## Co3Ni3Pd2 (Pm): setting the density by biaxial strain in the (001) plane

For Co3Ni3Pd2 (Pm), we search for the biaxial strain in the (001) plane that gives a density of 9.419 g/cm³, with a tolerance of 0.020 g/cm³. The calculations use PBE in VASP 6.6.1. The settings we are able to run are -2, -1, 0, +1 and +2 %, and no others.

Starting at -2 %, we obtain 9.883 g/cm³. We know that stretching a crystal usually lowers its density. With the current value too high, that points towards -1 %, and the run there gives 9.757 g/cm³. A straight line through the last two runs reaches the target at about +1.7 %. The nearest setting available is +2 %, which gives 9.405 g/cm³. That falls within the tolerance, so the search is finished.